**Picking one of the crystals of space group C2 that contain nitrogen to match a band gap**

Calculations with r2SCAN in GPAW 26.7.0, done one candidate at a time, were used to find which of 13 crystals of space group C2 that contain nitrogen has a band gap of 3.53 eV, within 0.10 eV.

Known volumes per atom from earlier calculations, per candidate:

| candidate | volume per atom (Å³) |
|---|---|
| ZrHfTi2Nb2N6 | 10.744 |
| In5As3N2 | 22.323 |
| Zr3Ge3N8 | 12.722 |
| Mg3Zn3Al4N8 | 11.209 |
| Ge3Sn3N8 | 12.970 |
| Ta2Nb4CN2 | 13.563 |
| Ta3NbN4 | 10.802 |
| Si3Ge3N8 | 10.445 |
| Au4Br2N3Cl | 20.035 |
| AlIn3As2N2 | 19.447 |
| Hf3Ge3N8 | 12.478 |
| Ga5As3N2 | 17.541 |
| TaNb3N4 | 10.821 |

The choice is guided by earlier results for crystals of space group C2 that contain nitrogen, where a larger volume per atom mostly came with a smaller band gap. The calculated band gap of Zr3Ge3N8, the first candidate, is 2.02 eV. Since the value is too low, a smaller volume per atom is needed. Si3Ge3N8, with 10.445 Å³, gives 3.53 eV. This crystal meets the target within the tolerance. Total: two runs.